The aim is to find, among 12 crystals that contain hafnium, a crystal whose formation energy is -2.337 eV/atom within 0.100 eV/atom. Each candidate is calculated in turn with PBEsol in VASP 6.6.1. For all candidates, the mean atomic mass is known in advance, as listed below.

| candidate | structure | mean atomic mass (u) |
|---|---|---|
| HfIr2WO8 | Pmmm | 72.9 |
| Li2HfF6 | P-31m | 34.0 |
| SrCaHfMnO6 | Pmmm | 45.7 |
| Hf3Ge3N8 | C2 | 61.8 |
| ZrHf3O8 | C2/c | 62.9 |
| HfTiSn2O6 | P4/mmm | 56.0 |
| HfSiGe2O8 | I-4 | 40.0 |
| HfNb2Si3 | Cmmm | 74.8 |
| LiHf5 | P-62m | 149.9 |
| Sr4ZrHfSn2O12 | I4/m | 52.5 |
| Hf2V2N3 | R3m | 71.6 |
| HfCoWSi2 | I-4m2 | 95.5 |

Earlier results are available for crystals that contain hafnium. They show that the formation energy mostly rises with the mean atomic mass, so a higher mean atomic mass points to a higher formation energy. This guides the selection.

Starting with Li2HfF6, the result is -3.495 eV/atom.

The value lies below the target. The next choice is Hf3Ge3N8, with a higher mean atomic mass of 61.8 u. It gives -0.855 eV/atom.

A straight line through the last two results puts the target at a mean atomic mass of about 46.2 u. Of the remaining candidates, SrCaHfMnO6 comes nearest, with 45.7 u. It gives -2.878 eV/atom.

Drawing a straight line through the last two results gives a mean atomic mass near 50.0 u. Sr4ZrHfSn2O12, with a mean atomic mass of 52.5 u, is the nearest candidate left and yields -2.903 eV/atom.

The rule of thumb fails for Sr4ZrHfSn2O12, whose result moved away from the target. The mean atomic mass does not account for everything. Since the value is too low, HfTiSn2O6 is taken next for its higher mean atomic mass of 56.0 u. The result is -2.408 eV/atom.

This value is within the tolerance. The search ends with this crystal, after five runs.